Using PBE in VASP 6.6.1, we determined the biaxial strain in the (001) plane required for the in-plane stress of Co3S4 (Fd-3m) to equal 3.5 GPa within 0.4 GPa. Runs are available at -2, -1, +1 and +2 % and at no other settings.

At +1 %, the initial run gave a value of 1.9 GPa. The value obtained so far was too low. Since more stretching needs more tensile stress, the next run used +2 %, which gave 3.5 GPa. The result is within the tolerance, and no further runs were needed. In total the search took two runs.